Calculations with r2SCAN in VASP are used to find, among 8 crystals of space group P6_422, one with a band gap of 3.73 eV within 0.30 eV. Each calculation treats a single candidate. From earlier calculations, the formation energy of the candidates is as follows.

| candidate | formation energy (eV/atom) |
|---|---|
| TaRu2 | -0.048 |
| TaSi2 | -0.448 |
| AlPO4 | -2.916 |
| CO2 | -0.668 |
| SiO2 | -3.049 |
| TaAg2 | 0.594 |
| TaIr2 | -0.442 |
| SnO2 | -1.388 |

Within crystals of space group P6_422, those with a higher formation energy have in earlier results mostly shown a smaller band gap. The next candidate is chosen with this in mind.

The search begins with TaRu2. Its band gap is 0.00 eV.

Being below the target, the result points to a crystal with a lower formation energy. For SnO2, with -1.388 eV/atom, the calculation gives 2.59 eV.

Too low a result calls for a lower formation energy. The candidate AlPO4, at -2.916 eV/atom, gives 6.25 eV.

The three runs made did not yield the wanted crystal. Its formation energy is expected to lie between -2.916 eV/atom and -1.388 eV/atom, an estimate based on the results so far and on the rule that directed the search. Every untried candidate lies outside this interval. The closest value obtained was 2.59 eV, for SnO2.